InS (Pnnm): setting the density by share of S replaced by Te

Goal: find the share of S replaced by Te at which the density of InS (Pnnm) reaches 5.31 g/cm³, within 0.08 g/cm³. Calculations with PBEsol in VASP are used to answer this. Only 0, 25, 50, 75 and 100 % are available as settings for the runs.

At 100 %, the first calculation returns 6.93 g/cm³.

With the starting run at the edge of the range and its value too high, all remaining candidates lie on one side. Result for 50 %: 5.91 g/cm³.

From the last two runs, a linear estimate gives roughly 21 %. The closest setting that can be run is 25 %, and it yields 5.62 g/cm³.

That step went the right way but not far enough, so the next run goes further, to 0 %. It gives 5.29 g/cm³.

That meets the target: 0 % gives 5.29 g/cm³, after four runs in total.

Between the runs, interpolation places the exact target of 5.31 g/cm³ at about 1.5 %.